We want to find the biaxial strain in the (010) plane at which Cd4B3SbO10 (Cm) has an effective electron mass of 0.95 mₑ, give or take 0.01 mₑ. The runs use LDA in CP2K. We took the structures as relaxed with PBE and did not relax them again. Keep in mind that calculations can be run only at -3, -2, -1 and 0 %, so the answer has to be one of these settings.

Our starting point is 0 %, which gives 0.86 mₑ. Because the first run already sat at the end of the range and came out too low, every remaining setting lies on one side of it. We therefore continued with -1 % and obtained 0.88 mₑ. We need to go further in the same direction, and -2 % gives 0.91 mₑ. A straight line through the last two runs reaches the target at about -3.3 %. The nearest available setting is -3 %, which gives 0.95 mₑ. This is within the tolerance, so the search ends here.